**A target density among crystals that contain carbon**

We searched 13 crystals that contain carbon for a density of 17.5 g/cm³ within 0.4 g/cm³, calculating one candidate at a time with mBEEF in VASP 6.6.1.

Candidates and their mean atomic mass, known beforehand:

```
candidate,structure,mean atomic mass (u)
TiNbAlC,P-3m1,45
Ta2VC3,P-3m1,75
TaNb4C2N3,P-6m2,62
Nb4WC2N3,P-6m2,62
HfNbWC3,P3m1,82
Al2CO,P-4m2,20
W2C,Pnnm,127
MoC,WC type,54
Al4CN2O,I-42m,20
Nb4VC2N3,P-6m2,49
Nb2VC3,P-3m1,45
Al2CS,P-4m2,25
Mn2C,I4/mcm,41
```

Earlier results show that, for crystals that contain carbon, the density is mostly higher when the mean atomic mass is higher. This guides which candidate comes next.

First up is MoC: 8.8 g/cm³.

Too low. Next is W2C, with the higher mean atomic mass of 127 u, giving 17.3 g/cm³.

The result is within tolerance, so this is the crystal sought, and the search ends after two runs.